The aim was to identify, among 10 crystals of four elements, a crystal whose effective electron mass equals 0.50 mₑ to within 0.02 mₑ. Calculations at the WC level were run with SIESTA for one candidate at a time. The crystal structures had been relaxed beforehand with LDA.

The table below gives the minimum direct gap of each candidate, as obtained in earlier calculations.

| candidate | minimum direct gap (eV) |
|---|---|
| ScInCu2O4 (P-3m1) | 1.2 |
| ScAlGa2S6 (R3) | 1.1 |
| ScAlInN3 (C2/m) | 2.6 |
| Cs2Tl2Br3F3 (R3m) | 2.0 |
| MgZn3CdS5 (R3m) | 1.9 |
| Cs2In2Br3F3 (R3m) | 2.8 |
| Zn3Cd2Se2S3 (R3m) | 1.4 |
| AlGa2InS6 (R3) | 1.3 |
| Cs2Ga2Br3F3 (R3m) | 2.8 |
| LuAlGa2S6 (R3) | 1.2 |

Earlier results for crystals of four elements show that those with a larger minimum direct gap mostly have a larger effective electron mass. This is used to guide the choice of candidates.

The calculations began with MgZn3CdS5, whose effective electron mass came out as 0.18 mₑ.

A result below the target was obtained, so Cs2In2Br3F3 was selected, having a larger minimum direct gap of 2.8 eV. The calculation gave 0.59 mₑ.

Drawing a straight line through the previous two results pointed to a minimum direct gap of about 2.6 eV. Among those left, ScAlInN3 (2.6 eV) was closest. Its result was 0.72 mₑ.

For ScAlInN3, the deviation from the target increased, in contradiction to the rule of thumb. Factors other than the minimum direct gap must contribute, and further candidates were considered. A result above the target was obtained, so Cs2Tl2Br3F3 was selected, having a smaller minimum direct gap of 2.0 eV. The calculation gave 0.49 mₑ.

The target of 0.50 mₑ is thus met within the tolerance, and the search is concluded after four runs.